### Which of the crystals that contain yttrium comes closest to a target band gap?

We look for a crystal with a band gap of 4.52 eV, give or take 0.20 eV, among 14 crystals that contain yttrium. The calculations use HSE06 in the unnamed code and are done for one candidate at a time. Before these calculations, the structures were relaxed with a different method, r2SCAN.

To guide the search, we use the mean atomic mass of each candidate, which is already available:

| candidate | mean atomic mass (u) |
|---|---|
| YNbO4 (C2/m) | 40.97 |
| Y6O (P-31m) | 78.49 |
| YCuS2 (Pnma) | 54.14 |
| Y3NbO7 (Pnma) | 42.87 |
| La2YCu3O6 (C2/m) | 54.45 |
| YVO4 (I4_1/a) | 33.97 |
| YTaO4 (C2/c) | 55.64 |
| YN (P6_3/mmc) | 51.46 |
| Y5AuTe4 (I4/m) | 115.19 |
| Y2S3 (P-3m1) | 54.80 |
| Y3AlO6 (R3) | 38.97 |
| Y3Sc4N7 (C2/m) | 38.90 |
| Y2CuPSe2 (I-4m2) | 71.71 |
| Li2YSbTe2Se2 (P2/m) | 79.71 |

Since earlier results for crystals that contain yttrium show the band gap mostly falling as the mean atomic mass rises, we choose candidates with this in mind.

We start with Y2S3. The calculation gives 2.64 eV. This is too low, so we turn to a crystal with a lower mean atomic mass: Y3Sc4N7, with 38.90 u. It gives 1.00 eV. For Y3Sc4N7 the result moved the wrong way. The mean atomic mass is a useful guide but not a complete one, so we continue. Since the value is too low, we look for a lower mean atomic mass. YVO4, at 33.97 u, gives 4.40 eV. The result fits the target of 4.52 eV, so this is the crystal we wanted. In all, the search took three runs.